To find a crystal with a substitution energy of 5.4 eV, within 0.2 eV, among 11 potassium-doped crystals, the candidates are calculated successively with PBEsol in GPAW.

Earlier calculations provide the distance to the site's neighbours for every candidate, as given in the following table.

```
candidate,crystal structure,defect,mean distance to neighbours (Å)
CsRb3,Fm-3m,"K-doped, cell of 32 atoms",4.7458
BaSrCa2Sn2,Pmn2_1,"K-doped, cell of 24 atoms",3.3843
BaAl4,I4/mmm,"K-doped, cell of 25 atoms",3.5291
LiGa2AgTe4,I-4,"K-doped, cell of 32 atoms",3.1311
BaGa6Ir,P4/mmm,"K-doped, cell of 32 atoms",3.4372
SrB4S7,Pmn2_1,"K-doped, cell of 48 atoms",3.2708
Rb2SnBr6,Fm-3m,"K-doped, cell of 36 atoms",3.7356
Cs2P3,Fmmm,"K-doped, cell of 30 atoms",3.4732
SrGa2,P6/mmm,"K-doped, cell of 24 atoms",3.4752
MoP,WC type,"K-doped, cell of 36 atoms",2.6010
Ba3CdF8,Pm,"K-doped, cell of 24 atoms",2.8346
```

In earlier results for potassium-doped crystals, the distance to the site's neighbours and the substitution energy mostly move in opposite directions, those with a larger distance to the site's neighbours having a lower substitution energy. This serves as a guide to the choice.

For K-doped LiGa2AgTe4, the first candidate, the calculation yields -0.5 eV. Since the value falls short of the target, the next candidate should have a smaller distance to the site's neighbours. The choice falls on K-doped MoP (2.6010 Å), which gives 5.4 eV. The result matches the target of 5.4 eV, so this crystal is the one sought.